Goal: the pressure at which the band gap of Mg3ZnO4 (P4/mmm) reaches 5.93 eV, within 0.03 eV. Calculations use PBE0+D3(BJ)-ATM in the unnamed plane-wave code. Before these calculations, the geometries were relaxed with PBEsol. The available settings are 0, 5, 10 and 20 GPa. No others can be run.

At 0 GPa, the first calculation gives 5.24 eV. An extreme setting was used for the first run. The value it gave was too low. The search can only move one way from there. 10 GPa came next. It gave 5.61 eV.

By a straight line through the last two results, the target lies near 18.6 GPa. 20 GPa is the closest setting available. It yields 5.93 eV. This lies within the tolerance. The search ends.